## Finding the biaxial strain in the (001) plane at which TaWSiC (C2/m) attains a chosen volume per atom

I sought the biaxial strain in the (001) plane at which the volume per atom of TaWSiC (C2/m) reaches 13.081 Å³ within 0.030 Å³, using PBEsol calculations in VASP 6.6.1. Calculations can be carried out only at the following settings: -1.2, 0, +1.2 and +2.4 %.

The initial calculation at 0 % resulted in 12.868 Å³. Given that stretching a crystal usually gives it more volume, and that the value so far was too low, the appropriate next setting was +1.2 %. At this setting I found 13.085 Å³. This lies within the tolerance around the target of 13.081 Å³, so I ended the search after two runs. From the runs performed, I estimate that exactly 13.081 Å³ corresponds to about +1.18 %.